Screening crystals that contain barium for a target band gap

Which of 11 crystals that contain barium has a band gap of 1.436 eV, within 0.200 eV? The band gap is calculated for one candidate at a time with HSE06@PBE in GPAW 26.7.0. Geometries come from an earlier relaxation with PBE. Already available for all candidates is the mean atomic mass, listed here.

```
candidate	mean atomic mass (u)
Ba2CaZrHf2O9 (Amm2)	60
BaAlGaTe4 (I222)	106
BaNaZrBiO6 (P4_2/mmc)	56
BaPbAsI (Pmm2)	137
BaZrS3 (Pnma)	65
Ba3SrBr4O2 (Cm)	85
BaSr2MgGe2O8 (P-3m1)	44
Ba2S3 (I4_1md)	74
Ba2LaNbS6 (C2/m)	70
BaSr3I4F4 (I4mm)	82
BaSnS3 (P6_3/mmc)	70
```

Guiding the choice is a trend seen in earlier results for crystals that contain barium: a higher mean atomic mass mostly goes with a smaller band gap. A first calculation, for Ba2S3, yields a band gap of 2.635 eV. Too high. Moving to a higher mean atomic mass, the next choice is Ba3SrBr4O2 (85 u), which yields 4.681 eV. The result for Ba3SrBr4O2 moved away from the target, against the rule of thumb, so the mean atomic mass is not all that counts. The search continues. With the value above the target, BaPbAsI is tried next for its higher mean atomic mass of 137 u. The result is 0.549 eV. The next candidate, BaAlGaTe4, has a lower mean atomic mass (106 u), as the last result was too low. It gives 1.489 eV. Since the result falls within the tolerance of the target, this crystal is the answer and the search ends.